A worked search through point defects in crystals that contain oxygen for a given change in volume per atom

The question is which of 12 point defects in crystals that contain oxygen has a change in volume per atom of 3.19 %, within 0.10 %. It is answered by calculating the change in volume per atom of the candidates one by one, with r2SCAN in the unnamed code.

From earlier calculations, the distance to the site's neighbours is already available for every candidate. These values are shown below.

```
candidate  crystal structure                                                               defect  mean distance to neighbours (Å)
Y2TaNbO8                  C2                                            N-doped, cell of 24 atoms                            1.977
Na3VO4                 I-42m  Mo-doped, +2.4% biaxial strain in the (001) plane, cell of 32 atoms                            1.827
SnO2                I4_1/amd                                            N-doped, cell of 30 atoms                            2.118
ZrO2                  P2_1/c                                           Ge-doped, cell of 24 atoms                            2.350
BaO                NiAs type                                                             4.17% Br                            3.086
Si2N2O                Cmc2_1                                            H-doped, cell of 60 atoms                            1.716
Bi2S3O12                C2/c                                            P-doped, cell of 34 atoms                            2.106
HfO2                P4_2/nmc                                                               25% Co                            1.813
Bi2SeO2               I4/mmm                                                               25% In                            2.227
InGaZnO4                 R3m                                           Li-doped, cell of 49 atoms                            2.048
YAlO3                    R32                                                              2.38% N                            2.099
TaNO                  P2_1/c                                           As-doped, cell of 48 atoms                            2.429
```

Among point defects in crystals that contain oxygen, a larger distance to the site's neighbours has mostly been found together with a larger change in volume per atom in earlier results. The search is guided by this rule.

To begin with, the change in volume per atom of YAlO3 with 2.38% N is calculated. It is 0.33 %.

A larger distance to the site's neighbours should bring the value up, so As-doped TaNO is chosen, with 2.429 Å. Its result is 3.01 %.

The value is too low. The next candidate is therefore BaO with 4.17% Br, whose distance to the site's neighbours of 3.086 Å is larger, and 3.23 % is found for it.

With this crystal the target is reached, so no further candidates need to be calculated.